Which of 11 crystals of space group P-3m1 has an elastic constant C33 of 396.56 GPa, within 20.00 GPa? To find out, we calculate the elastic constant C33 of one candidate after another with MACE-MPA-0 in MACE 0.3.16. Earlier calculations provide the mean nearest-neighbour distance for every candidate, as summarised below.

```
candidate  mean nearest-neighbour distance (Å)
Ba2TiMoS6                               2.6343
TaAlN2                                  2.0895
CrAuS2                                  2.5203
Al6Ni3Ag                                2.4852
YSc2N3                                  2.3138
Hf5NbC2N4                               2.2605
Ti2MoN3                                 2.1145
Mg2CuO3                                 2.1235
RbAg3O2                                 2.3430
Ti3C2N                                  2.1395
La3Sb2S                                 3.1362
```

Among crystals of space group P-3m1, a larger mean nearest-neighbour distance has mostly gone together with a lower elastic constant C33 in earlier results. The search uses this as a guide. For Al6Ni3Ag, the first crystal calculated, the result is 271.68 GPa. The result lies below the target. We therefore move to a smaller mean nearest-neighbour distance and calculate Hf5NbC2N4 (2.2605 Å), which yields 426.83 GPa. From a linear estimate through the last two results, the target lies near a mean nearest-neighbour distance of 2.3043 Å. The closest remaining candidate is YSc2N3, at 2.3138 Å, which gives 392.28 GPa. This is the crystal that was looked for, so the search ends here.